**How the density of TiCo6SiGe5 (P6mm) depends on pressure: status of the search**

My target is a density of 8.54 g/cm³ for TiCo6SiGe5 (P6mm), with a tolerance of 0.03 g/cm³. I vary the pressure and calculate each setting with PBEsol in GPAW 26.7.0. I have set up calculations at 0, 5, 10 and 15 GPa only. Settings between these values are not possible.

I started at 0 GPa, which gives 8.18 g/cm³. The value so far was too low. Since pressure raises the density, I moved to 5 GPa, on the side this points to, and obtained 8.38 g/cm³.

Drawing a straight line through the last two results, I estimate the target at roughly 9.0 GPa. I ran the closest available setting, 10 GPa, and got 8.56 g/cm³. With that, the target of 8.54 g/cm³ is met within the tolerance, after three runs in total.